At which biaxial strain in the (100) plane does the volume per atom of ZnCoPdPt (Pmm2) come to 13.7 Å³, within 0.1 Å³? To answer this, PBE calculations are run in the unnamed plane-wave code at several settings. Runs are available only at the following settings: -2, -1, 0, +1 and +2 %.

The search starts at 0 %, where the result is 14.0 Å³.

A result that is too high can be corrected with a known relation, namely that stretching a crystal usually gives it more volume. Following it, the search continues at −1 %, which gives 13.9 Å³.

A straight line through the last two runs reaches the target at about −3.0 %. The nearest available setting is −2 %, which gives 13.7 Å³.

The search is complete after three runs, because this value is within the tolerance.